It was to be found which of 13 films with (100) faces reaches a work function of 3.483 eV, within 0.060 eV. For this, the candidates were calculated one at a time with PBEsol, using GPAW. For each candidate the mean nearest-neighbour distance was known beforehand from earlier calculations, as shown in the following table.

```
candidate        crystal structure                    film  mean nearest-neighbour distance (Å)
AlCu3(100)                    Pmmn                   6.3 Å                                 2.56
Mn2AlB2(100)                  Cmmm                   7.2 Å                                 2.00
SrNiCuAs2(100)               I-4m2                   4.1 Å                                 2.46
AlGa2Sb3(100)                 Imm2                   6.5 Å                                 2.65
Y3Au2(100)                  P4/mbm                   8.0 Å                                 2.91
PtSi(100)                     Pnma                   5.6 Å                                 2.38
AlBP2(100)                    C2/m                  11.8 Å                                 2.01
Ti2Si3Ge(100)                   C2                   4.2 Å                                 2.47
Zn2Al10Cd3(100)                  –  7 Å, Zn at the surface                                 2.73
Ir2RuSi6(100)               I4/mmm                   5.9 Å                                 2.40
Ti2SiGe(100)                  C2/m                   6.5 Å                                 2.61
PdRuSiGe(100)                 P2_1                   9.6 Å                                 2.46
Ga4In(100)                  P4/nbm                   8.6 Å                                 2.69
```

The candidates were chosen with the help of earlier results for films with (100) faces, in which a larger mean nearest-neighbour distance mostly goes together with a smaller work function.

1. The search was started with PtSi(100), which gave 5.182 eV.
2. Too high a result was obtained, and the next candidate, Zn2Al10Cd3(100), was picked for its larger mean nearest-neighbour distance of 2.73 Å. Its result is 4.234 eV.
3. To bring the result down, Y3Au2(100) was taken next, as its mean nearest-neighbour distance of 2.91 Å is larger. It gave 3.493 eV.

After three runs, Y3Au2(100) was found to meet the target, with 3.493 eV.